Our aim is to tune the share of N replaced by P until the bulk modulus of Ge3Sn3N8 (P-6) equals 90.7 GPa within 3.0 GPa, with every step computed using PET-MAD-S 1.6 in UPET. The calculations, however, can only be carried out at 25, 62.5, 75 and 100 %, and at no other settings.

The first run, at 62.5 %, gives 47.0 GPa. This is too low, and a single run does not tell us which way to move, so a second run is made at 25 %. It gives 88.7 GPa. That is within the tolerance around the target of 90.7 GPa, which brings the search to an end.